Our question: which of 10 nitrogen vacancies has a defect formation energy of 2.205 eV, within 0.080 eV? We calculate the defect formation energy for one candidate at a time, with PET-MAD-S 1.6 in UPET 0.3.1.

Each candidate's outward shift of the neighbours is known from earlier calculations. The table lists them.

| candidate | crystal structure | defect | mean outward shift of neighbours (Å) |
|---|---|---|---|
| TaW2CN2 | P3m1 | N vacancy (next to 3 Ta and 3 W), cell of 23 atoms | 0.004 |
| Ta4N5 | I4/m | N vacancy (5-fold site), cell of 35 atoms | -0.025 |
| ZrHfTiN3 | P3m1 | N vacancy (next to 3 Hf and 3 Ti), cell of 23 atoms | 0.027 |
| ZrWN2 | P-6m2 | N vacancy (next to 3 W and 2 Zr), cell of 31 atoms | -0.044 |
| In3AsN2 | P6_3mc | N vacancy (site 2 of 2), cell of 35 atoms | -0.015 |
| ZrHfTi2N4 | I-4m2 | N vacancy (next to 2 Hf, 3 Ti and 1 Zr), cell of 31 atoms | 0.026 |
| Sc4InN5 | R-3m | N vacancy (site 2 of 3), cell of 29 atoms | 0.016 |
| Zr3HfTiN5 | R3m | N vacancy (site 1 of 5), cell of 39 atoms | 0.008 |
| Zr2HfTiN4 | P2/m | N vacancy (next to 1 Hf, 2 Ti and 3 Zr), cell of 31 atoms | 0.040 |
| Ti3InN4 | Pm-3m | N vacancy (next to 2 In and 4 Ti), cell of 31 atoms | -0.041 |

Among nitrogen vacancies, a larger outward shift of the neighbours mostly goes with a higher defect formation energy. This guides our choice. We start with the N vacancy in Zr3HfTiN5. The result is 3.223 eV. Since the value exceeds the target, the next candidate should have a smaller outward shift of the neighbours. This is the N vacancy in Ta4N5, at -0.025 Å, which yields 0.117 eV. Draw a straight line through the last two results. It puts the target at an outward shift of the neighbours of about -0.003 Å. Of the candidates left, the N vacancy in TaW2CN2 comes nearest, at 0.004 Å. It gives 2.056 eV. The search is over, and it found no match. Keep in mind what the rule told us. The wanted outward shift of the neighbours lies between 0.004 Å and 0.008 Å. Every untried candidate falls outside this range. For reference, the N vacancy in TaW2CN2 gave the closest result, 2.056 eV.